Which pressure brings the density of Al10WMo (P312) to 5.5 g/cm³, within 0.1 g/cm³? Calculations with r2SCAN, done in the unnamed plane-wave code, settle this. Runs are possible only at 0, 4, 8 and 16 GPa.

The search starts at 0 GPa. The result is 5.0 g/cm³. The value is too low. We know that pressure raises the density. So we move to 8 GPa. The result is 5.3 g/cm³. Drawing a straight line through the last two results points to about 13.3 GPa. The next run is at 16 GPa, the nearest possible. It gives 5.5 g/cm³. The run at 16 GPa gives 5.5 g/cm³. This meets the target of 5.5 g/cm³. Total: three runs.